### Tuning the density of ZnCu2GeSe4 (I-4) through the biaxial strain in the (001) plane

We vary the biaxial strain in the (001) plane for ZnCu2GeSe4 (I-4). The goal is a density of 5.627 g/cm³, within 0.007 g/cm³. The calculations use PET-OMat-S+D3(BJ) in UPET. The calculations can be done only at -2.25, -1.5, -0.75 and 0 %.

We start at 0 %. The result is 5.582 g/cm³. So far the result is too low. Since stretching a crystal usually lowers its density, we move to −0.75 %. The result is 5.612 g/cm³.

The direction was right, but the step was too small. The next run is at −1.5 %. The result is 5.645 g/cm³. The target, 5.627 g/cm³, falls between the results for −1.5 % and −0.75 %. No setting lies between these two. Neither result is close enough. The best available is −0.75 %, which gives 5.612 g/cm³. Linear interpolation puts the target at about −1.09 %.